Goal: find the strain along [0001] under uniaxial stress at which the volume per atom of Si7Ge (R3m) is 19.98 Å³, give or take 0.04 Å³. The calculations are done with PBEsol in VASP. The available settings are -3, -1.5, 0, +1.5 and +3 %, and no others can be run.

At +3 %, the first calculation gives 20.76 Å³. The value so far is too high. Since stretching a crystal usually gives it more volume, the next setting to try is +1.5 %, and it gives 20.55 Å³. A linear estimate based on the last two runs lands at about -2.6 %. The run at the nearest setting, -3 %, gives 19.97 Å³. With that, the result is inside the tolerance and no further runs are needed.